The task is to find which of 11 crystals that contain mercury comes to a Debye temperature of 176.69 K, allowing 4.00 K. The candidates are calculated with Stillinger-Weber in LAMMPS, one at a time.

For each candidate, the mean nearest-neighbour distance has been calculated before, and the values are given in the table below.

```
candidate     structure  mean nearest-neighbour distance (Å)
Hg7SeS6            Imm2                               2.5425
ZnCdHgSe3            Cm                               2.5179
ZnCd2HgTe4           Cm                               2.7231
ZnCd2HgSe2S2        R3m                               2.4921
Cd4HgS5             R3m                               2.5274
Zn2Hg2Se3S           Pm                               2.4514
Zn3Cd2HgS6           Pm                               2.4011
Hg6TeSeS4          P3m1                               2.5627
Zn5Hg3SeS7         P3m1                               2.3874
Zn3Hg2Se4S          R3m                               2.4588
Hg4Te3S            Pmm2                               2.6684
```

Among crystals that contain mercury, the Debye temperature has mostly been found to decrease as the mean nearest-neighbour distance becomes larger in earlier results, so this helped decide which candidate to try next.

The first candidate is Zn2Hg2Se3S, and its Debye temperature comes out as 223.69 K.

The value is too high. The next choice is therefore Hg7SeS6, which has a larger mean nearest-neighbour distance of 2.5425 Å, and its result is 196.58 K.

This is too high, so the next candidate has a larger mean nearest-neighbour distance: Hg6TeSeS4, with 2.5627 Å. It gives 176.83 K.

The result is within the tolerance, which means this crystal is the answer, found after three runs.